Which of the crystals that contain niobium has the target transverse speed of sound?

This search covers 9 crystals that contain niobium. The goal is a transverse speed of sound of 3.1 km/s within 0.1 km/s, and we calculate candidates one at a time using PBEsol in the unnamed code.

Below is the mean nearest-neighbour distance of each candidate, as found in earlier calculations.

```
candidate  structure  mean nearest-neighbour distance (Å)
Ta3Nb         P4/mmm                                2.841
NbRe2      CdI2 type                                2.709
NbVMo2         F-43m                                2.703
Nb2Al3Ni    P6_3/mmc                                2.550
NbMoSi         P-62m                                2.548
ZrNb2MoN4      P-6m2                                2.177
Lu3NbO7         Pnma                                2.061
Nb4CN3        P4/mmm                                2.191
HfNbN           P3m1                                2.198
```

Earlier results for crystals that contain niobium show that those with a larger mean nearest-neighbour distance mostly have a lower transverse speed of sound, which helps choose where to look next.

1. To start, we calculate ZrNb2MoN4 and get 4.5 km/s.
2. The result is too high, so the next mean nearest-neighbour distance should be larger. NbVMo2 has 2.703 Å. It gives 3.0 km/s.

This is the crystal we were looking for, so the search stops here.